We look among 13 crystals of space group P6_3mc for one whose refractive index is 2.53, to within 0.05. Each candidate is calculated separately with PBEsol in the unnamed code.

The table lists the band gap of every candidate, taken from earlier calculations.

\begin{tabular}{lr}
\hline
candidate & band gap (eV) \\
\hline
YGaCO & 1.642 \\
HfGeO4 & 4.617 \\
TiGeO4 & 4.400 \\
LaTeF & 1.455 \\
ScAl2N3 & 3.180 \\
YAlCO & 1.346 \\
CuCNO & 1.351 \\
MgS & 3.317 \\
CaAlAsO & 2.029 \\
CuSeCN & 1.803 \\
ZnS & 2.102 \\
Al2BN3 & 4.231 \\
GeSnO4 & 2.029 \\
\hline
\end{tabular}

Earlier results on crystals of space group P6_3mc link the two properties. Where the band gap is larger, the refractive index is mostly lower, and this guides which candidate to try.

First candidate: TiGeO4. Its refractive index comes out at 1.63.

Too low. So next a crystal with a smaller band gap: CuSeCN, whose band gap is 1.803 eV. It gives 2.24.

Too low, so we go to a smaller band gap: YAlCO (1.346 eV), which gives 2.74.

On a straight line through the last two points, the target needs a band gap of roughly 1.538 eV. Nearest among those left: LaTeF, at 1.455 eV. It gives 2.56.

This is the crystal that was sought, with a value matching 2.53.